This section follows a search for the biaxial strain in the (001) plane that brings the in-plane stress of RbCaInP2 (P-4m2) to −1.78 GPa, with a tolerance of 0.20 GPa, based on PBEsol runs in Quantum ESPRESSO. Runs are available at -2.4, -1.2, +1.2 and +2.4 % and at no other settings, which means the setting in question can only be one of these.

The search begins at +1.2 %, where the result is 0.76 GPa.

It is known that more stretching needs more tensile stress. With the current value too high, this pointed the search toward −2.4 %, and the run there gave −1.73 GPa.

Since the value is within the tolerance, the search ends at this run, having used two runs in total.